This search looked for the biaxial strain in the (0001) plane that brought the mean nearest-neighbour distance of HfSn2S6 (P-3m1) to 2.539 Å, with a tolerance of 0.001 Å, using PBE+D3(BJ) in VASP. Calculations could be carried out only at -3, -2, -1 and 0 %.

The first run, at 0 %, gave 2.565 Å.

The current value was too high, and stretching a crystal usually moves its atoms apart. Accordingly, −1 % was chosen as the next setting. Its run gave 2.556 Å.

A linear estimate from the last two runs put the target at about −2.9 %, so the next run was made at the nearest available setting, −3 %. It gave 2.539 Å.

The result lay close enough to the target of 2.539 Å, so the search stopped here.